At what strain along [0001] under uniaxial stress does Mg2Zn3O5 (R3m) have a volume per atom of 12.25 Å³, within 0.01 Å³? This is determined by calculation, using PBE in VASP. Runs are limited to -3, -2, -1 and 0 %, and no intermediate settings are available.

The initial run was made at 0 % and gave 12.30 Å³. With the current result too high, the search moves to −2 %, because stretching a crystal usually gives it more volume. The new value is 12.18 Å³. On a linear estimate the target lies at roughly −0.8 %, so the next run was at −1 %. It gives 12.24 Å³. That lies within tolerance, and no further runs are needed.